Matching a target density of states near the Fermi level within a set of crystals that contain tungsten

Which of 9 crystals that contain tungsten has a density of states near the Fermi level of 0.424 states/eV per atom, within 0.010 states/eV per atom? We calculate the density of states near the Fermi level with AM05 in SIESTA 5.4.2, one candidate at a time. Earlier calculations give the volume per atom of each candidate, listed in the table below.

| candidate | volume per atom (Å³) |
|---|---|
| NbWMo2 (Cmmm) | 15.923 |
| Ti2WN3 (Immm) | 9.514 |
| ZrHfW2Si4 (Pm) | 15.359 |
| ZrVW2Si4 (Pm) | 14.452 |
| WN (WC type) | 10.098 |
| V2W3C2N3 (Pm) | 9.532 |
| TiWN (Cm) | 11.869 |
| WSi2 (P6/mmm) | 13.735 |
| BaWO3 (cubic perovskite) | 13.118 |

Earlier results for crystals that contain tungsten show that those with a larger volume per atom mostly have a higher density of states near the Fermi level. We use this to guide the choice.

1. Starting with WN, we get a density of states near the Fermi level of 0.497 states/eV per atom.
2. Since we are above the target, we move to a smaller volume per atom and try Ti2WN3, with a volume per atom of 9.514 Å³. This gives 0.434 states/eV per atom.

That meets the target of 0.424 states/eV per atom within the tolerance, so this is the crystal we wanted.